At which biaxial strain in the (100) plane does the volume per atom of Fe4CoNi3 (P4mm) come to 11.26 Å³, within 0.03 Å³? Calculations with PET-OMat-S in UPET are used to answer this. Calculations are available only at the following settings: -1.2, 0, +1.2 and +2.4 %.

A first calculation at +2.4 % gives 11.65 Å³. Because stretching a crystal usually gives it more volume, a value that is too high points the search towards 0 %, where the result is 11.26 Å³. That is close enough to 11.26 Å³, and no further runs are made. In total two runs were needed.